# Search over pressure for a chosen shortest interatomic distance of Mg3Sb2 (P-3m1)

The aim was to find the pressure at which the shortest interatomic distance of Mg3Sb2 (P-3m1) reached 2.789 Å, within 0.010 Å. This was determined by calculations with r2SCAN in the unnamed plane-wave code. At no setting other than -2, -1, 0, 1.8, 4.2, 7.5, 9, 18, 30, 45 and 60 GPa was a run possible.

The search began at 0 GPa, where the calculation gave 2.819 Å. 4.2 GPa was tried next and gave 2.762 Å. It had been chosen because the value was too high and because pressure usually brings the atoms closer together.

A straight line through the last two runs reached the target at about 2.2 GPa. The nearest available setting, 1.8 GPa, gave 2.792 Å. This met the tolerance, and the search stopped after three runs.